Using PET-OMat-S in UPET, we look for the share of Sb replaced by As that gives InAlSb2 (P-4m2) a lattice parameter a of 4.3866 Å, within 0.0200 Å. Only a discrete set of settings can be examined here, namely 0, 25, 50, 75 and 100 %.

At 100 %, the starting point, the result is 4.2071 Å.
A value that is too low at the very edge of the range leaves only one side to search. Of the settings on that side, 75 % comes next. It gives 4.2922 Å.
A straight line through the last two points meets the target at about 47 %. The nearest available setting, 50 %, yields 4.3757 Å.
This lies within the tolerance of the target, so the search ends after three runs.